We look for the share of Sn replaced by Si that brings the maximum zone-centre vibration frequency of MgSnN2 (P3m1) to 649 cm⁻¹, with a tolerance of 20 cm⁻¹. Each run uses PET-OMat-S+D3(BJ) in UPET. For this task, you pick your runs from 0, 33.3, 66.7 and 100 % and from nothing else.

You start at 33.3 % and obtain 952 cm⁻¹. The value is above the target. A single run gives no direction, so you try 66.7 % next and get 1000 cm⁻¹. Wrong direction: the next run, at 0 %, lies on the other side and gives 646 cm⁻¹. This lies within the tolerance, so the search stops.